This section describes a search: at which biaxial strain in the (100) plane does the in-plane stress of BaHfFe2Si2 (P4mm) come to -2.0 GPa, within 0.2 GPa? The calculations were done with PBE, using GPAW 26.7.0. We can run the calculation at -1.6, -0.8, +0.8 and +1.6 %, and at no other setting.

Our starting point is -0.8 %, which gives -1.0 GPa. The result so far is too high, and more stretching needs more tensile stress. On that basis the search continues with -1.6 %, which returns -2.1 GPa. With this result inside the tolerance, the search is complete. It took two runs in total. If we interpolate between the runs, the setting for exactly -2.0 GPa comes out at about -1.527 %.